Screening films with (010) faces that contain oxygen for a target electron affinity

Task: find which of 12 films with (010) faces that contain oxygen has an electron affinity of 5.2 eV, within 0.1 eV. The electron affinity is calculated for one candidate at a time, with LAK in VASP 6.6.1. Structures were not relaxed in these runs. They had been relaxed earlier with PBEsol.

The candidates and their band gap, as found in earlier calculations, are as follows.

| candidate | crystal structure | film | band gap (eV) |
|---|---|---|---|
| HfO2(010) | P2_1/c | 10.3 Å | 2.0 |
| Al2SiGeO7(010) | Cm | 11.8 Å | 3.7 |
| LiBeBO3(010) | P-1 | 11.9 Å | 5.2 |
| HfSnO4(010) | Cmmm | 13.6 Å | 2.5 |
| Nb2O5(010) | Pmmn | 19.3 Å | 1.6 |
| Ta2O5(010) | Cmmm | 19.5 Å | 1.5 |
| Mg2SnO4(010) | Pbam | 14.7 Å | 3.9 |
| GeSnO4(010) | Cmmm | 9.8 Å | 1.5 |
| SiGeO4(010) | Cmmm | 12.3 Å | 3.0 |
| SnSiO4(010) | Pc | 10.7 Å | 3.4 |
| Si3GeO8(010) | Immm | 9.0 Å | 3.9 |
| ZrHfO4(010) | P2_1/m | 7.1 Å | 4.1 |

Guide for the choice: among films with (010) faces that contain oxygen, a larger band gap has mostly come with a smaller electron affinity in earlier results.

Start: SnSiO4(010), with an electron affinity of 5.0 eV. Below target. Next candidate: HfSnO4(010), whose band gap is smaller at 2.5 eV. Result: 5.2 eV. This crystal fits the target 5.2 eV. The search ends here, after two runs.